Search of crystals that contain oxygen for a given band gap

Target: a band gap of 1.39 eV within 0.10 eV, among 11 crystals that contain oxygen. Each candidate is calculated in turn with PBEsol in GPAW. Earlier calculations provide the formation energy of every candidate, listed below.

\begin{tabular}{lrr}
\hline
candidate & structure & formation energy (eV/atom) \\
\hline
Mn3WO6 & R-3 & -1.5980 \\
TiSn3O8 & R-3 & -1.9802 \\
NaAgH2O2 & Pma2 & -0.9155 \\
BaSn2PbO6 & I4mm & -1.8786 \\
La5YO9 & R3 & -3.4737 \\
MgZnCo4O8 & F-43m & -1.4207 \\
Na3Cr3GeO8 & P2/m & -1.9246 \\
TiRuO4 & P2\_1/c & -1.8879 \\
Sc2TaNbO8 & Pnc2 & -3.1317 \\
Zr2HfTiO8 & I-42m & -3.4207 \\
BiAsO4 & I-4 & -1.1408 \\
\hline
\end{tabular}

The choice is guided by earlier results for crystals that contain oxygen: where the formation energy is higher, the band gap is mostly smaller. For Mn3WO6, the first candidate, the band gap is 0.29 eV. The result is too low, so TiSn3O8 follows, with a lower formation energy of -1.9802 eV/atom. It yields 2.02 eV. A straight line through the last two results puts the target at a formation energy of about -1.8410 eV/atom. Of those left, BaSn2PbO6 comes nearest (-1.8786 eV/atom) and gives 0.99 eV. This is too low, so a crystal with a lower formation energy comes next: Na3Cr3GeO8, with -1.9246 eV/atom. It gives 1.49 eV. This crystal meets the target 1.39 eV within the tolerance and ends the search after four runs.